### Matching the volume per atom of Ta4NbWCN5 (Pm) to a goal through the strain along [010] under uniaxial stress

Using PBE in VASP 6.6.1, we look for the strain along [010] under uniaxial stress that brings the volume per atom of Ta4NbWCN5 (Pm) to 11.59 Å³, with a tolerance of 0.01 Å³. The available settings are limited to 0, +0.75, +1.5 and +2.25 %.

At 0 %, the first calculation yields 11.54 Å³.

Our current value is too low, and stretching a crystal usually gives it more volume. The search therefore moves to +1.5 %, which gives 11.65 Å³.

Drawing a straight line through the last two results, we expect the target near +0.68 %. We take the closest available setting, +0.75 %, and get 11.59 Å³.

The result falls within the tolerance, so the search is finished after three runs.